Which of 8 crystals that contain zirconium has a formation energy of -1.6710 eV/atom, within 0.0700 eV/atom? The formation energy is calculated for one candidate at a time with MACE-MPA-0 in MACE 0.3.16.

The table lists the mean nearest-neighbour distance of each candidate as obtained in earlier calculations.

| candidate | mean nearest-neighbour distance (Å) |
|---|---|
| ZrWTe8 (P422) | 2.86 |
| SrSc2ZrO6 (Pmc2_1) | 2.13 |
| ZrTa2N3 (C2/m) | 2.19 |
| ZrHf2NbSe8 (P-4m2) | 2.68 |
| ZrHfNbN3 (P2_1/m) | 2.22 |
| ZrTiSn2O6 (R3m) | 2.01 |
| ZrPbBi2O6 (R32) | 2.17 |
| ZrHfSiN4 (I2_12_12_1) | 1.84 |

The choice is guided by earlier results for crystals that contain zirconium, in which the formation energy is mostly higher where the mean nearest-neighbour distance is larger.

1. For SrSc2ZrO6, the first candidate, the formation energy comes out as -3.4507 eV/atom.
2. Since the value is too low, ZrHf2NbSe8 follows, with its larger mean nearest-neighbour distance of 2.68 Å. The result is -0.8585 eV/atom.
3. The value is too high. ZrTa2N3 is calculated next, because its mean nearest-neighbour distance of 2.19 Å is smaller. The result is -1.2087 eV/atom.
4. To lower the result, ZrPbBi2O6, with a smaller mean nearest-neighbour distance of 2.17 Å, is calculated next: -1.6957 eV/atom.

This crystal meets the criterion, and the search concludes after four runs.